At which pressure does CoCu2AuSn4 (P3m1) have a volume per atom of 19.696 Å³? We accept a deviation of 0.060 Å³. The calculations use CHGNet 0.3.0 in the chgnet package. You can run the calculation at 0, 1.5, 3 and 4.5 GPa, but at no other setting.

The search starts at 1.5 GPa, with a result of 19.230 Å³. With 0 GPa we get 19.713 Å³. We chose this setting because the last value was too low and pressure lowers the volume per atom. The result is within the tolerance. The search is done.